Finding the pressure that gives Zr2Fe2AsI (R3m) a chosen minimum direct gap

This search looks for the pressure that gives Zr2Fe2AsI (R3m) a minimum direct gap of 0.755 eV, to within 0.020 eV. Each run is a PBEsol calculation in CP2K. Runs can be made at 0, 2.5, 5 and 10 GPa only.

At 0 GPa, the first result is 0.642 eV. A result that is too low at an extreme setting leaves settings on one side only. The search therefore continued with 2.5 GPa. This run gave 0.759 eV. This is within the tolerance, and the search ended.